At which biaxial strain in the (0001) plane does the mean nearest-neighbour distance of WMoSe4 (P-6m2) come to 2.509 Å, within 0.001 Å? This was determined from LDA calculations in GPAW 26.7.0. Only the settings -0.75, 0, +0.75 and +1.5 % are accessible in the present set of runs.

At 0 %, the initial calculation yields 2.504 Å. At this stage the result was too low. It is known that stretching a crystal usually moves its atoms apart, so +1.5 % was chosen next, giving 2.514 Å. The linear estimate from the last two runs is about +0.75 %. Choosing the nearest setting, +0.75 %, gives 2.509 Å. No further settings were tried, as this value falls within the tolerance. The search thus required three runs.